**Searching among crystals of space group P6_3mc for a target effective hole mass**

The task is to find which of 11 crystals of space group P6_3mc has an effective hole mass of 0.31 mₑ, within 0.02 mₑ. The effective hole mass is calculated one candidate at a time with PBEsol in GPAW. Previous calculations provide the minimum direct gap of all candidates, as follows:

| candidate | minimum direct gap (eV) |
|---|---|
| Zn3TeSe2 | 0.541 |
| ZnS | 2.122 |
| MgZnTe2 | 1.293 |
| Li6ZnS4 | 2.885 |
| Mg3TeSe2 | 1.676 |
| ZnBeS2 | 3.139 |
| CsSnAs | 0.484 |
| KZnSb | 0.318 |
| Zn2GeO3 | 0.985 |
| CdSe | 0.476 |
| SiSnC2 | 2.373 |

The choice is guided by earlier results for crystals of space group P6_3mc: in those, a larger minimum direct gap mostly came with a larger effective hole mass. The first candidate is CdSe, and its effective hole mass comes out at 0.14 mₑ. Since the value falls short, the next candidate is Zn3TeSe2, whose minimum direct gap of 0.541 eV is larger. The result is 0.23 mₑ. Too low, so the next choice is a crystal whose minimum direct gap is larger. That is Zn2GeO3, at 0.985 eV, and it comes out at 2.60 mₑ. So the search ends here with no hit. It is worth seeing how that conclusion is reached. The results and the guiding rule together say the wanted crystal should have a minimum direct gap between 0.541 eV and 0.985 eV, and when I checked the candidates we had not run yet, none of them fell between those values. The closest result was Zn3TeSe2's, at 0.23 mₑ.